Finding the biaxial strain in the (100) plane that gives AlAgTe2 (I-42d) a chosen volume per atom

The question is which biaxial strain in the (100) plane brings the volume per atom of AlAgTe2 (I-42d) to 30.1 Å³, within 0.1 Å³. Runs with PBEsol in GPAW 26.7.0 are used to find it. Each calculation must use one of the settings -3, -1.5, 0, +1.5 and +3 %. Settings outside this list are not available.

Starting at -3 %, the calculation returns 29.1 Å³. The last result was too low. The correction follows from the fact that stretching a crystal usually gives it more volume. The next run was made at 0 %. This gave 29.8 Å³.

A linear estimate puts the target at roughly +1.3 %. The nearest setting, +1.5 %, gives 30.1 Å³. This value is within the tolerance. The search ends after three runs.